Which biaxial strain in the (0001) plane brings the density of ScGaBi2O6 (R-3) to 8.54 g/cm³ within 0.02 g/cm³? Runs with PBEsol in Quantum ESPRESSO 7.5 answer this. The search is limited to -3, -2, -1 and 0 %. Runs at other settings are not possible.

We start at 0 %. The result is 8.28 g/cm³.

So far the result is too low. We know that stretching a crystal usually lowers its density. This points to -1 %, which gives 8.41 g/cm³.

A linear estimate from the last two runs points to about -2.0 %. We run the nearest setting, -2 %, and get 8.53 g/cm³.

This is within the tolerance, so the search ends.